The task is to find the biaxial strain in the (0001) plane at which Ga3InSe4 (P3m1) has a band gap of 1.540 eV. A deviation of 0.020 eV is allowed. Each run uses HSE06@PBE in GPAW. Before these calculations, all structures were relaxed with PBE+D3(BJ). The runs are limited to -1.5, -1, -0.5 and 0 %.

We begin with −0.5 %. This gives 1.352 eV.

The value is too low. To find the direction, we try −1 %. This gives 1.472 eV.

A linear estimate from the last two runs points to about −1.28 %. We take the nearest setting, −1.5 %. The result is 1.593 eV.

The target, 1.540 eV, falls between the results for −1.5 % and −1 %. No setting lies between these two. Neither result is close enough. The best available is −1.5 %, which gives 1.593 eV. Linear interpolation puts the target at about −1.28 %.